Finding the pressure at which FeSe2 (Pnnm) attains a chosen mean nearest-neighbour distance

Using r2SCAN in GPAW, I searched for the pressure at which the calculated mean nearest-neighbour distance of FeSe2 (Pnnm) equals 2.3385 Å to within 0.0020 Å. Calculations can be carried out only at the following settings: 0, 2, 4 and 6 GPa.

My first run used 0 GPa and gave a value of 2.3627 Å.

It is known that pressure usually brings the atoms closer together. As my value so far was too high, I moved to 2 GPa, where the calculation gave 2.3499 Å.

The last two runs, joined by a straight line, point to about 3.8 GPa. At 4 GPa, the closest available setting, I obtained 2.3381 Å.

The result agrees with the target within the tolerance, and the search was complete after three runs.